One at a time, 9 films with (11-20) faces are calculated with PBE in GPAW until one has an ionisation energy of 6.865 eV, within 0.100 eV. Relaxation of the structures was done separately, with PBEsol. Earlier calculations give the band gap of each candidate:

| candidate | crystal structure | film | band gap (eV) |
|---|---|---|---|
| AlInSbN(11-20) | P3m1 | 3.9 Å | 1.62 |
| Al2SbAs(11-20) | R3m | 10.5 Å | 0.48 |
| LiNbO3(11-20) | R3c | 10.3 Å | 2.98 |
| Al2O3(11-20) | R-3 | 9.6 Å | 3.77 |
| AlGaAsN(11-20) | P3m1 | 7.1 Å | 0.57 |
| HfSiC2(11-20) | R3m | 8.2 Å | 0.74 |
| GaInAs2(11-20) | P3m1 | 8.3 Å | 1.27 |
| Cd2PI(11-20) | P3m1 | 8.7 Å | 1.37 |
| TiSiGeC(11-20) | P3m1 | 7.3 Å | 0.38 |

Earlier results for films with (11-20) faces show that those with a larger band gap mostly have a higher ionisation energy. This guides the choice.

The search starts with TiSiGeC(11-20): 4.441 eV.

Too low. Moving to a larger band gap, the next candidate is LiNbO3(11-20) (2.98 eV), which yields 6.932 eV.

That meets the target of 6.865 eV, and the search stops after two runs.